**Searching crystals that contain cadmium for a given mean nearest-neighbour distance**

Which of 12 crystals that contain cadmium has a mean nearest-neighbour distance of 2.88 Å, within 0.02 Å? Candidates are calculated one at a time, using PBE in Quantum ESPRESSO. For every candidate, the mean atomic mass is already known:

```
candidate     structure  mean atomic mass (u)
ZnCd4Te3S2          R3m                 96.19
CdTe           wurtzite                120.00
CdAu2Ru2Ge        P-6m2                130.19
Cd2NiAuPb2         F222                149.15
Cd2Hg6Te6SeS         Pm                144.06
Cd2TeSe            P3m1                107.85
MgZnCd2Te4          I-4                103.11
CdZnS2            P-4m2                 60.48
CdPbSeS          P6_3mc                107.66
Zn3CdSe4          P-43m                 78.05
ZnCd2Se2S            Cm                 80.03
ZnCdFeNi           Pmm2                 73.08
```

Earlier results cover crystals that contain cadmium. In these, the mean nearest-neighbour distance is mostly larger where the mean atomic mass is higher. The search uses this as a guide.

1. CdAu2Ru2Ge is calculated first. It gives 2.66 Å.
2. The value lies below the target. A candidate with a higher mean atomic mass is needed. Cd2NiAuPb2, at 149.15 u, gives 2.88 Å.

This crystal fits the requirement. No further candidates are needed.